**Search over pressure for a target change in volume per atom in Mo5SiB2 (I4/mcm)**

This search looks for the pressure at which Mo5SiB2 (I4/mcm) has a change in volume per atom of -2.2 %, within 0.2 %. Each run uses r2SCAN in VASP. Runs are available only at 2.5, 5, 7.5 and 10 GPa.

The first setting is 5 GPa. It gives -1.7 %. The value exceeds the target. With only one run the direction is unclear. At 10 GPa, the second run gives -3.2 %. A straight line through the last two runs reaches the target at about 6.7 GPa. The nearest available setting is 7.5 GPa. It gives -2.5 %. No available setting reaches -2.2 % within the tolerance. The bracketing neighbours are 5 GPa and 7.5 GPa. The closest result is -2.5 %, from 7.5 GPa. A straight line through both results crosses the target at roughly 6.6 GPa.